## A search among crystals that contain gallium for a chosen minimum direct gap

Among 15 crystals that contain gallium, I wanted to find one with a minimum direct gap of 0.616 eV, allowing 0.100 eV. Rather than calculating all of them, I computed the minimum direct gap with r2SCAN in GPAW for one candidate after another. Before these calculations, I relaxed the structures with a different method, PBE. The following table shows the mean atomic mass for each candidate, known in advance.

```
candidate	structure	mean atomic mass (u)
AlGaInAs3	P3m1	72.7
Al2GaInO6	P-6m2	33.5
Ga2InB3N6	P3m1	30.9
AlGa5N6	P31m	38.3
Ga5SbAs4	Cm	77.0
Al2Ga3InP6	Pm	47.0
Al3Ga3In2N8	Pm	39.5
Ga2Cu2Se3S	C2	66.9
Ga3InCu4O8	P-3m1	44.1
ScGaCu2O4	P-3m1	38.2
AlGa2As2P	Imm2	57.9
GaInAsP	P3m1	72.6
Al2GaBN4	Pm	23.8
AlGaInN3	Imm2	42.3
AlGa2InO6	P-3m1	37.7
```

To choose among the candidates, I rely on a trend seen in earlier results for crystals that contain gallium: where the mean atomic mass is higher, the minimum direct gap is mostly smaller.

A first calculation, for AlGa5N6, gives 2.663 eV. Too high. The next choice is therefore GaInAsP, with a higher mean atomic mass of 72.6 u. Its result is 0.162 eV. On a linear estimate, the target corresponds to a mean atomic mass of about 66.4 u. Among the candidates not yet tried, Ga2Cu2Se3S is closest with 66.9 u. Its result is 0.475 eV. Too low. The next choice is therefore Al2Ga3InP6, with a lower mean atomic mass of 47.0 u. Its result is 1.848 eV. This is too high, so I turned to a crystal with a higher mean atomic mass: AlGa2As2P, whose mean atomic mass is 57.9 u. It gives 1.615 eV. In all, I made five runs in this search. On the evidence of those runs and of the rule by which candidates were chosen, the crystal I was seeking should have a mean atomic mass between 57.9 u and 66.9 u, but no candidate left untried lies in that interval. The closest value among my results was 0.475 eV, obtained for Ga2Cu2Se3S.